To identify the biaxial strain in the (001) plane giving a mean nearest-neighbour distance of 2.060 Å (tolerance 0.003 Å) for Cr3GaN (Pm-3m), we performed r2SCAN calculations in VASP 6.6.1 at several settings. Runs are available at -3.6, -2.4, -1.2 and 0 % and at no other settings.

The initial setting of −2.4 % results in 2.024 Å. The current value is too low. As stretching a crystal usually moves its atoms apart, the appropriate next setting is −1.2 %, and this yields 2.041 Å. A linear estimate based on the last two points places the target near +0.1 %. We therefore ran at 0 %, the closest setting available, and obtained 2.059 Å. With the target of 2.060 Å now matched within the tolerance, the search ends after three runs.